Runs with LDA in GPAW are used to locate the pressure at which the lattice parameter c of Ge2PbC (P3m1) equals 8.15 Å, within 0.01 Å. The calculations can be done at 0, 2, 4 and 6 GPa and at no other settings.

Initial setting 0 GPa. Result: 8.37 Å. The value is too high. Pressure usually shortens the lattice parameters, so the search moves to 4 GPa, which gives 8.21 Å. From a linear estimate through the last two points, the target lies at about 5.5 GPa. The nearest setting available is 6 GPa, which gives 8.15 Å. The target was 8.15 Å, and this result is within tolerance. Done.